Looking for a target density of states near the Fermi level among crystals of space group Pm

This search goes through 11 crystals of space group Pm to find one with a density of states near the Fermi level of 0.206 states/eV per atom, within 0.009 states/eV per atom. The density of states near the Fermi level is calculated for one candidate at a time, using PBE+D3(BJ) in GPAW 26.7.0.

From previous calculations, we already know the mean nearest-neighbour distance of every candidate. They are listed below.

```
candidate,mean nearest-neighbour distance (Å)
HfPtTe2Se2,2.6245
LuNbSe6,2.5950
TaPtAs2Br2,2.5814
TaMoS4,2.4212
HfVSe3S,2.4842
ZrVSe2S2,2.4585
NbMoS4,2.4159
LuVS6,2.2763
HfSnTe2S2,2.6574
ZrHfTe2S2,2.6486
MoSnSe2S2,2.4787
```

Earlier results for crystals of space group Pm show that those with a larger mean nearest-neighbour distance mostly have a lower density of states near the Fermi level. We use that to pick the next candidate.

1. We start with TaPtAs2Br2, which gives 0.376 states/eV per atom.
2. That is too high, so we pick a crystal with a larger mean nearest-neighbour distance next: ZrHfTe2S2, whose mean nearest-neighbour distance is 2.6486 Å. It gives 0.212 states/eV per atom.

This crystal meets the target of 0.206 states/eV per atom within the tolerance, and the search ends.